The share of Zr replaced by Hf is sought at which ZrSnS4 (Imma) has a volume per atom of 23.71 Å³ within 0.02 Å³. Each run is an r2SCAN calculation in VASP 6.6.1. The accessible settings are limited to 0, 25, 50, 75 and 100 %.

A first run at 100 % yields 23.47 Å³. The first run used an extreme setting and gave a value that is too low, which leaves settings on one side only. The next is 75 %, giving 23.58 Å³. The last two runs, joined by a straight line, reach the target at about 45 %. The run at 50 %, the nearest setting, yields 23.70 Å³. The target 23.71 Å³ is met within the tolerance, which ends the search after three runs.

Below, the same runs appear in the order in which they were carried out.

```
share replaced (%)  volume per atom (Å³)
100                                23.47
75                                 23.58
50                                 23.70
```